**Picking one of the crystals of four elements by its shear modulus**

The task is to find, among 10 crystals of four elements, a crystal whose shear modulus is 23.55 GPa to within 3.00 GPa. Each candidate is calculated in turn with PET-OMat-S, using UPET 0.3.1. Earlier calculations already give the mean nearest-neighbour distance for each candidate, as listed in the following table.

| candidate | structure | mean nearest-neighbour distance (Å) |
|---|---|---|
| Zr4Al2CN | P-3m1 | 2.4650 |
| InNiCuSn | Pmm2 | 2.6352 |
| Cs2BaZrS4 | P-3m1 | 3.0037 |
| AlGa2AsP2 | Imm2 | 2.3967 |
| Al4CoNiPt2 | P4/mmm | 2.6001 |
| Hf2NiPtSi4 | Pm | 2.5168 |
| Cd6Te3Se2S | P3m1 | 2.7174 |
| AlCoCuPt | P4mm | 2.5133 |
| K2IrMoO6 | P4/mmm | 2.1137 |
| Cd3Hg3TeS5 | P3m1 | 2.6022 |

For crystals of four elements, earlier results suggest that a larger mean nearest-neighbour distance mostly goes with a lower shear modulus. This trend helps us decide which candidate to try next.

The first candidate is K2IrMoO6, and the calculation gives 96.19 GPa.

Since we are above the target, the next candidate should have a larger mean nearest-neighbour distance. We choose InNiCuSn, whose mean nearest-neighbour distance is 2.6352 Å, and get 21.55 GPa.

This crystal is therefore the one we were looking for, and the search ends here.